The question here is which of 16 films that contain strontium has an ionisation energy of 3.5 eV, to within 0.1 eV. I calculated the ionisation energy of the candidates one after another with PBEsol, using the unnamed plane-wave code.

The band gap of every candidate is known from earlier calculations and is given in the following table.

```
candidate	crystal structure	film	band gap (eV)
SrW2O6(010)	C2/m	8.8 Å	1.6
Ba6Sr5Ca4S15(100)	–	11 Å, Ca at the surface	1.5
SrCaSbI(110)	P4/mmm	9.9 Å	0.4
SrAlGaSe4(101)	P4/nbm	7.2 Å	1.9
Sr2SeO3(100)	–	10 Å, Se at the surface	1.4
Sr2GaSbO6(100)	I4/m	5.5 Å	2.0
Sr2ZnAsP(110)	Cmc2_1	8.2 Å	1.1
SrCaCd4Sb4(010)	C2/m	4.7 Å	1.3
KSrCO3F(11-20)	P-6m2	13.1 Å	3.7
Sr2ZrTiO6(100)	I4/m	8.4 Å	3.0
Sr2MgB2O6(100)	C2/m	3.9 Å	2.7
Sr2MgSb2(110)	Cmc2_1	9.2 Å	0.8
SrSnS3(010)	Pnma	7.7 Å	1.1
SrCdSnH2(11-20)	P3m1	7.1 Å	0.7
SrBiClO2(100)	Cmcm	11.4 Å	1.6
SrCaCu2P2(11-20)	P-3m1	4.0 Å	0.9
```

Among films that contain strontium, a larger band gap has in earlier calculations mostly gone together with a higher ionisation energy, and I relied on this to choose the next candidate.

My first calculation was for Sr2SeO3(100), giving 5.0 eV. With the result too high, I selected SrCaSbI(110), which has a smaller band gap of 0.4 eV. It yielded 3.5 eV. This matches the target of 3.5 eV within the tolerance, so the search ended here after two runs.